The aim is to find the biaxial strain in the (0001) plane at which the density of Ga2TeSe (R3m) reaches 5.38 g/cm³, within 0.01 g/cm³. Calculations with LDA in SIESTA 5.4.2 answer this. Calculations could be carried out at -2, -1, 0, +1 and +2 % and at no other settings.

The starting point is 0 %. It gives 5.49 g/cm³.

The value obtained so far is too high. Since stretching a crystal usually lowers its density, the search moves to +2 %. This run gives 5.38 g/cm³. The result falls within the tolerance. In total, the search took two runs.